For P (Cmce), at which pressure does the density come to 5.5 g/cm³ within 0.1 g/cm³? This is settled by PBE+D3(BJ) calculations in the unnamed plane-wave code. The set-up allows -1, 0, 30 and 100 GPa only, so any answer has to come from one of these.

The first run, at −1 GPa, gives 2.8 g/cm³.

Current result too low. Physically, pressure raises the density. That points towards 30 GPa, which returns 4.4 g/cm³.

The change was in the right direction but too small, so 100 GPa, further along, is tried next. It gives 5.5 g/cm³.

That is within the tolerance of the target, so the search stops here after three runs.